# Matching a target shear modulus within a set of crystals that contain indium

This page tracks a search through 8 crystals that contain indium for a shear modulus of 62.53 GPa within 2.00 GPa, with each candidate calculated separately in VASP at the PBEsol level. The table below collects the formation energy for every candidate, taken from earlier calculations.

| candidate | formation energy (eV/atom) |
|---|---|
| GaInTe5 (I-4) | -0.199 |
| TiIn (P4/mmm) | -0.220 |
| Al2GaInSe6 (R3) | -0.613 |
| MgTiAlInN4 (P3m1) | -0.826 |
| LuInO3 (R-3c) | -2.472 |
| In4AsP2N (R3m) | -0.016 |
| ScGa2InO6 (P-3m1) | -2.314 |
| Y2ScInN4 (R-3m) | -1.404 |

To pick candidates, we rely on what earlier results for crystals that contain indium show: those with a higher formation energy mostly have a lower shear modulus.

For Al2GaInSe6, the first candidate, the calculation yields 30.27 GPa. Because the result is too low, we choose Y2ScInN4 next, whose formation energy of -1.404 eV/atom is lower. Its value is 108.60 GPa. Drawing a straight line through the two latest results suggests a formation energy of roughly -0.939 eV/atom. The closest remaining crystal is MgTiAlInN4, at -0.826 eV/atom, which yields 61.96 GPa. That matches the target of 62.53 GPa closely enough, and this crystal is the one the search was after.